**Finding the biaxial strain in its plane that gives Bi2Te3 (single layer) a chosen maximum zone-centre phonon frequency without LO shift**

The aim is to find the biaxial strain in its plane at which Bi2Te3 (single layer) has a maximum zone-centre phonon frequency without LO shift of 150.48 cm⁻¹, within 0.50 cm⁻¹. The runs use PBEsol in VASP 6.6.1. Runs can be made at -1, 0, +1 and +2 % only.

The first run is made at 0 %. The result is 147.36 cm⁻¹. This is too low. One run does not show which way to go. A second run is made at -1 %. It gives 150.61 cm⁻¹. This is close enough to the target. The search took two runs in all. Exactly 150.48 cm⁻¹ would lie at about -0.96 %, interpolated between the runs.